Finding the thickness of a film with (100) faces at which Mg3ZnO4 (I4/mmm) attains a chosen ionisation energy

Using LDA in SIESTA 5.4.2, I searched for the thickness of a film with (100) faces at which the calculated ionisation energy of Mg3ZnO4 (I4/mmm) equals 5.174 eV to within 0.009 eV. For the geometries, I used structures relaxed beforehand with a different method, PBE. Calculations can be carried out only at the following settings: 4.3, 6.4, 8.5 and 10.7 Å.

I began at 10.7 Å and obtained 4.999 eV. My first run, at an end of the range of settings, fell short of the target. With every remaining setting on one side of it, I continued with 6.4 Å and obtained 5.095 eV. This step went the right way but fell short, so the next run used 4.3 Å. It gave 5.180 eV. The result agrees with the target within the tolerance, and the search was complete after three runs.